### Screening of crystals that contain hafnium for a target band gap

The aim of this search is to identify, among 10 crystals that contain hafnium, one whose band gap equals 4.033 eV to within 0.100 eV. Each candidate was calculated individually with VASP 6.6.1 at the HSE06 level. All calculations used structures that had been relaxed beforehand with r2SCAN.

The table below lists the candidates together with their mean atomic mass, which is known in advance.

| candidate | structure | mean atomic mass (u) |
|---|---|---|
| HfSiGe2O8 | C2/m | 40.0 |
| ZrHf3S8 | P2/m | 73.6 |
| Hf2NbFeO8 | Cmm2 | 52.8 |
| HfIn2CdO6 | P-6m2 | 61.7 |
| Sr3Hf2SnO9 | P4/mmm | 58.8 |
| ZrHfSi2O8 | Pmmm | 37.8 |
| Zr3HfSe8 | P1 | 90.3 |
| Sr3Hf2O7 | I4/mmm | 61.0 |
| HfS2 | Fd-3m | 80.9 |
| HfVF6 | Fm-3m | 42.9 |

For crystals that contain hafnium, earlier calculations indicate that the band gap is mostly smaller where the mean atomic mass is higher. This relation informed the order in which candidates were examined.

The first candidate is ZrHf3S8, for which the band gap comes out at 1.326 eV. The result is under the target, so we moved to HfVF6, a crystal with a lower mean atomic mass (42.9 u). Its value is 3.802 eV. The last two results, connected by a straight line, point to a mean atomic mass of around 40.0 u. Of those remaining, HfSiGe2O8 lies nearest at 40.0 u and yields 4.366 eV. After three runs, the search was stopped without a match. On the basis of the results obtained and the rule used to guide the search, the crystal sought should have a mean atomic mass between 40.0 u and 42.9 u, but none of the untried candidates falls within this range. The closest value found was that of HfVF6, at 3.802 eV.